The aim is to establish, by PET-OMAD-S calculations in UPET, the thickness of a film with (11-20) faces at which the mean nearest-neighbour distance of LiCuBrCl (P3m1) equals 2.311 Å to within 0.002 Å. Calculations can only be run at the following settings: 3.9, 7.8, 11.6 and 15.5 Å.

We began at 3.9 Å, which gives 2.268 Å. The initial run was made at a limit of the range, and its value is below the target. With only one side left to explore, the next run is 7.8 Å. The result is 2.298 Å. The step helped but did not go far enough. The next run, at 15.5 Å, gives 2.312 Å. That is within tolerance. The required setting is 15.5 Å, giving 2.312 Å against a target of 2.311 Å, found in three runs.